Selection of crystals that contain tin by effective electron mass

The question was which of 11 crystals that contain tin had an effective electron mass of 0.92 mₑ, within 0.02 mₑ. The effective electron mass was calculated for one candidate at a time with revPBE in SIESTA 5.4.2. Earlier calculations had given the minimum direct gap for each candidate, listed in the table below.

```json
[
  {"candidate": "CaSnF6 (R-3)", "minimum direct gap (eV)": 5.0},
  {"candidate": "ZrSnPb2O6 (P4/mmm)", "minimum direct gap (eV)": 2.1},
  {"candidate": "Al2Ga2SnO8 (C2/m)", "minimum direct gap (eV)": 2.3},
  {"candidate": "Ba2ZrSnO6 (P4/mmm)", "minimum direct gap (eV)": 1.8},
  {"candidate": "SnSiO3 (cubic perovskite)", "minimum direct gap (eV)": 2.3},
  {"candidate": "SnO2 (P6_222)", "minimum direct gap (eV)": 1.8},
  {"candidate": "Ba2TiSnO6 (P4/mmm)", "minimum direct gap (eV)": 2.2},
  {"candidate": "SnSiO4 (I-4)", "minimum direct gap (eV)": 3.3},
  {"candidate": "TiSnPb2O6 (P4/mmm)", "minimum direct gap (eV)": 1.7},
  {"candidate": "SnCO4 (I-4)", "minimum direct gap (eV)": 3.1},
  {"candidate": "CdSnF6 (R-3)", "minimum direct gap (eV)": 3.6}
]
```

The search was guided by a trend seen earlier for crystals that contain tin: where the minimum direct gap was larger, the effective electron mass was mostly larger as well.

For the first candidate, SnCO4, the result was 0.68 mₑ. Since the value fell short of the target, the next candidate was CdSnF6, with a larger minimum direct gap of 3.6 eV. Its result was 0.56 mₑ. Contrary to the rule of thumb, CdSnF6 gave a value further from the target. The minimum direct gap alone did not decide the outcome. To raise the value, CaSnF6 was calculated next, its minimum direct gap being 5.0 eV and thus larger. The result was 0.93 mₑ. With this result the crystal sought was found, and no further candidates were calculated.